Which of 11 crystals of three elements has a Young's modulus of 234.53 GPa, within 8.00 GPa? I calculated the Young's modulus for one candidate at a time, using PBEsol in VASP. Earlier calculations already give the volume per atom of every candidate. They are listed below.

<table>
<tr><th>candidate</th><th>structure</th><th>volume per atom (Å³)</th></tr>
<tr><td>HfAlPd2</td><td>P6_3/mmc</td><td>16.503</td></tr>
<tr><td>MgGeN2</td><td>I-42d</td><td>11.756</td></tr>
<tr><td>SnSiO4</td><td>I4_1/amd</td><td>10.702</td></tr>
<tr><td>Al4AsP3</td><td>Cm</td><td>21.052</td></tr>
<tr><td>YTiSn</td><td>P4/nmm</td><td>23.258</td></tr>
<tr><td>AgNO3</td><td>R3m</td><td>12.014</td></tr>
<tr><td>BaCu2Se2</td><td>I4/mmm</td><td>20.606</td></tr>
<tr><td>Cd2AsP3</td><td>C2</td><td>22.394</td></tr>
<tr><td>MgCdSe2</td><td>P3m1</td><td>27.200</td></tr>
<tr><td>MnFeCo</td><td>I4mm</td><td>10.914</td></tr>
<tr><td>KAgO2</td><td>P2_1/c</td><td>15.036</td></tr>
</table>

Earlier results for crystals of three elements point to a rule that holds for most of them: a larger volume per atom goes with a lower Young's modulus. The candidates were picked on that basis.

The search begins with HfAlPd2, whose Young's modulus is 161.06 GPa. The result is below the target, so I took MnFeCo, with a smaller volume per atom of 10.914 Å³. It gives 233.68 GPa. This is the crystal I was looking for, so the search ends here.